The question is at which pressure the band gap of LuNbO4 (P-4m2) comes to 2.218 eV, within 0.004 eV. It is settled by LAK calculations run in VASP 6.6.1. The crystal structures had been relaxed with PBEsol before these calculations. The settings open to us are limited to 0, 5, 10 and 20 GPa.

A first calculation at 10 GPa yields 2.288 eV. Too high. With one point the direction is unknown, so the next run is at 20 GPa, giving 2.220 eV. Close enough to 2.218 eV, and the search stops here.